**Finding the share of S replaced by Br that gives As2S3 (P2_1/c) a chosen maximum gap near the Fermi level**

The aim is to find the share of S replaced by Br at which As2S3 (P2_1/c) has a maximum gap near the Fermi level of 1.721 eV, within 0.030 eV. The runs were made with HSE06+D3(BJ) in VASP 6.6.1. The calculations start from structures that had been relaxed beforehand with r2SCAN+D3(BJ). The choice is limited to 0, 2.78, 4.17 and 8.33 %, since these are the only settings at which runs can be made.

At 2.78 %, the first run yields 1.775 eV. The value is above the target, and a single run does not show which way to go. A second run at 0 % gives 2.789 eV.

That step was in the wrong direction. The next run is at 4.17 %, on the opposite side, and yields 1.706 eV. This is close enough to the target to fall within the tolerance, and the search finishes with three runs. Interpolated between the runs, the setting that gives exactly 1.721 eV is close to 3.87 %.